**Determination of the thickness of a film with (111) faces at which Mg2Ge (antifluorite) attains a specified minimum direct gap**

At which thickness of a film with (111) faces does the minimum direct gap of Mg2Ge (antifluorite) come to 1.35 eV, to within 0.01 eV? This is answered here by HSE06@PBE calculations using GPAW. The crystal structures were relaxed beforehand with r2SCAN. The available settings are restricted to 3.7, 7.4, 11 and 14.7 Å.

Starting at 7.4 Å, the calculation yields 1.32 eV. This is too low. Since one run does not show which direction to take, a second run is made at 14.7 Å, giving 1.38 eV. Since the target falls between the values obtained at 7.4 Å and 14.7 Å, a run is made at 11 Å, between them, giving 1.35 eV. The result agrees with the target, 1.35 eV, to within the tolerance. The search is therefore stopped.